The minimum optical phonon frequency of ZnGeN2 (R-3m) depends on the biaxial strain in the (0001) plane. Runs with PBEsol in VASP 6.6.1 are used to find where it comes to 98.08 cm⁻¹, within 0.70 cm⁻¹. Runs can only be done at -3.6, -2.4, -1.2 and 0 %. Nothing in between is available.

The first run, at -2.4 %, gives 102.36 cm⁻¹. With the value too high and no trend from one run, the next calculation at -3.6 % gives 106.65 cm⁻¹.

Joining the last two results by a straight line gives about -1.2 % for the target. At -1.2 %, the nearest setting, the result is 97.97 cm⁻¹. That is close enough to the target of 98.08 cm⁻¹, so the search stops here after three runs.